Suppose we need TiTa (Cmmm) with a maximum zone-centre phonon frequency without LO shift of 136.5 cm⁻¹, within 0.6 cm⁻¹. Which biaxial strain in the (001) plane achieves this? Calculations with SevenNet-0 in SevenNet 0.13.0 will tell. Calculations are available only at the following settings: 0, +1, +2 and +3 %.

We begin at 0 % and obtain 132.4 cm⁻¹. Since the opening run sat at an end of the available settings and fell short of the target, the search can move in one direction only. The next candidate is +1 %, which yields 136.6 cm⁻¹. This is within the tolerance, so the search ends. For exactly 136.5 cm⁻¹, interpolation between the runs gives about +0.98 %.